**Choice of strain along [0001] under uniaxial stress for a target band gap of YAlO3 (R32)**

For YAlO3 (R32), the strain along [0001] under uniaxial stress giving a band gap of 4.57 eV (within 0.01 eV) is determined by SCAN calculations in VASP. The available settings are limited to -3, -2, -1 and 0 %.

Starting at 0 %, the result is 4.82 eV. With the value of the first run too high at the extreme setting, the search can proceed in one direction only. It continues with -2 %, giving 4.66 eV. A straight line through the last two runs reaches the target at about -3.1 %. The nearest available setting, -3 %, gives 4.58 eV. This satisfies the target within tolerance, and the search ends.